Searching crystals of four elements for a given Debye temperature

Task: among 12 crystals of four elements, identify one whose Debye temperature is 220 K to within 10 K. The Debye temperature is obtained with SevenNet-0 calculations in SevenNet, one crystal at a time. Earlier calculations give the mean nearest-neighbour distance of each candidate, listed below.

| candidate | mean nearest-neighbour distance (Å) |
|---|---|
| Na3Ti2CoO6 (C2/m) | 2.1016 |
| Y2TaNbO8 (C2) | 1.9785 |
| Ba2RuSnO6 (Fm-3m) | 2.2272 |
| AlIn2Sb2As (P3m1) | 2.7041 |
| NbW2CN2 (P3m1) | 2.1555 |
| MgZn2CdS4 (P3m1) | 2.3997 |
| TaVBi2O8 (I-4m2) | 1.9057 |
| Sn4Te2SeS (C2/m) | 3.0203 |
| VNiSiGe (Pm) | 2.3936 |
| Sr2HfTiO6 (P4/m) | 2.1339 |
| Sr2ScTaO6 (P4/mmm) | 2.1517 |
| NaLiAl2O4 (C222_1) | 1.8659 |

In earlier results for crystals of four elements, the mean nearest-neighbour distance and Debye temperature mostly move in opposite directions, a larger mean nearest-neighbour distance going with a lower Debye temperature. This shapes the choice.

The first candidate is Sr2ScTaO6. Its Debye temperature comes out at 512 K. The value is too high. Moving to a larger mean nearest-neighbour distance, AlIn2Sb2As (2.7041 Å) gives 175 K. The result is too low, so a crystal with a smaller mean nearest-neighbour distance comes next: VNiSiGe, with a mean nearest-neighbour distance of 2.3936 Å. It gives 381 K. Since the value exceeds the target, we choose a larger mean nearest-neighbour distance: MgZn2CdS4 (2.3997 Å), which gives 292 K. After four runs, the search ends without a match. The results and the guiding rule place the wanted mean nearest-neighbour distance between 2.3997 Å and 2.7041 Å, but no remaining candidate lies within these bounds. Closest was AlIn2Sb2As, with 175 K.